### Tuning the band gap of TiO2 (I4_1/amd) through the thickness of a film with (001) faces

To find the thickness of a film with (001) faces at which TiO2 (I4_1/amd) has a band gap of 1.552 eV, within 0.020 eV, a series of PBE calculations was run in VASP. All crystals were first relaxed with PBEsol, and the calculations were then performed on the relaxed structures. Runs can be performed at 4.8, 7.2, 9.6 and 12 Å, and at no settings in between.

A first calculation at 4.8 Å returns 1.841 eV.

The opening run sat at one end of the available settings, and the value it produced was too high. The remaining candidates all lie on one side, so 7.2 Å comes next. Its result is 1.563 eV.

The value is close enough to the target, and the search ends after two runs.